Finding a crystal with a given density among crystals that contain oxygen

We now ask which of 11 crystals that contain oxygen has a density of 4.3 g/cm³, within 0.1 g/cm³, calculating the density for one candidate at a time with PBE in the unnamed plane-wave code.

For each candidate the mean atomic mass is already known, as the following table shows.

| candidate | structure | mean atomic mass (u) |
|---|---|---|
| TiSi2O4 | P4/mmm | 24 |
| La2Zr3O | P6/mmm | 95 |
| ZrTi3O8 | Cmmm | 30 |
| CdBi3O | Pm-3m | 151 |
| CO2 | Pn-3m | 15 |
| PbHNO4 | P2_1/m | 41 |
| CO | CsCl type | 14 |
| BO | P6/mmm | 13 |
| Ti3O | I4/mmm | 40 |
| MgCd3O | P4mm | 76 |
| SiO2 | P4_122 | 20 |

Within crystals that contain oxygen, earlier results show that a higher density is mostly found together with a higher mean atomic mass, and we let this guide the choice. The search opens with CdBi3O, whose calculated density is 9.9 g/cm³. Since the result is too high, ZrTi3O8 comes next. Its mean atomic mass of 30 u is lower. The calculation gives 4.5 g/cm³. The straight line through the two most recent results reaches the target at a mean atomic mass of about 26 u. Choosing the nearest remaining crystal, TiSi2O4 with 24 u, we find 3.8 g/cm³. So the search comes to an end without finding the crystal. If the guiding rule holds, its mean atomic mass ought to lie between 24 u and 30 u, and the results gathered so far agree with that, but no candidate we have not yet tried has a mean atomic mass in this range. The closest value we obtained was 4.5 g/cm³, for ZrTi3O8.